At what pressure does the minimum direct gap of CaSbCN (R3m) reach 0.82 eV, to within 0.01 eV? We answer this with calculations using r2SCAN in VASP 6.6.1. The calculations were done on structures relaxed beforehand with a separate method, PBEsol. The setting cannot be varied freely here, because results can be obtained at 0, 0.5, 1 and 1.5 GPa and at no other values.

We begin at 0 GPa and obtain 0.91 eV.
The first run sat at the very edge of the available settings, and its value came out too high. That leaves only one direction in which to move, so the next run uses 1 GPa. The result is 0.82 eV.
That is close enough to 0.82 eV to meet the tolerance, and the search is therefore finished.